The goal is a volume per atom of 16.80 Å³ for Sn2PbC3 (P3m1), with a tolerance of 0.01 Å³, and the setting we vary is the strain along [0001] under uniaxial stress. Each run is a SevenNet-0 calculation in SevenNet 0.13.0. The set of possible runs is limited to -3, -2, -1 and 0 %.

Our first setting is 0 %, and it gives 17.07 Å³. The value so far is too high. We know that stretching a crystal usually gives it more volume, so the next setting should lie on the side that corrects this. That points to -2 %, which gives 16.89 Å³. Using a straight line through the two latest runs, we'd expect the target at about -3.0 %. We run the nearest setting, -3 %, and get 16.80 Å³. That meets the target of 16.80 Å³ within the tolerance. The search took three runs in total.